Control of band gap in WSnO5 (Cm) by pressure

We determine, with r2SCAN calculations in the unnamed code, the pressure that brings the band gap of WSnO5 (Cm) to 2.402 eV within 0.040 eV. Calculations are available only at 0, 2.5, 5 and 10 GPa.

A first calculation at 2.5 GPa gives 2.526 eV.

This exceeds the target. A second run at 10 GPa is needed to find the direction, and it gives 2.306 eV.

A straight line through the two latest runs meets the target at roughly 6.7 GPa. The next run is therefore at 5 GPa, the nearest available setting, giving 2.497 eV.

None of the available settings gives a result within the tolerance. The target 2.402 eV lies between the results of the neighbours 5 GPa and 10 GPa. The closer one is 5 GPa, at 2.497 eV. A linear estimate places the target at about 7.5 GPa.